**Finding a wanted maximum zone-centre phonon frequency without LO shift among crystals of four elements**

The aim is to find which of 13 crystals of four elements has a maximum zone-centre phonon frequency without LO shift of 359 cm⁻¹, within 20 cm⁻¹. The maximum zone-centre phonon frequency without LO shift is calculated with PET-OMat-S+D3(BJ) in UPET, one candidate at a time. From earlier calculations, the volume per atom is known for every candidate. The values are shown below.

```
candidate    structure  volume per atom (Å³)
MgZn3Pb2Se6       P31m                27.785
Al2Ga5InSb8         Cm                29.671
Zn2SiGeSe6          R3                21.671
BiSb3Te4Se2         Pm                30.611
Sc2AlInN4         Pmm2                10.928
Lu3NiPt2Bi3       Imm2                22.883
Hg5TeSeS3         Imm2                28.369
BiSbS2I2        Pmn2_1                29.337
Ga4B2Sb3As3       P3m1                22.473
YScGaN3           P3m1                11.681
Ga3InTe2Se2       P3m1                28.391
Al3In2SbAs4        R3m                26.265
Y6ScGaN8          C2/m                13.421
```

Earlier results for crystals of four elements indicate that the volume per atom and the maximum zone-centre phonon frequency without LO shift mostly move in opposite directions. Candidates with a larger volume per atom are therefore expected to have a lower maximum zone-centre phonon frequency without LO shift.

The first calculation is made for MgZn3Pb2Se6 and yields 287 cm⁻¹. The value falls short of the target. The next choice is Al3In2SbAs4, which has a smaller volume per atom of 26.265 Å³, and the calculation gives 366 cm⁻¹. That result is within the tolerance, so this is the crystal that was sought.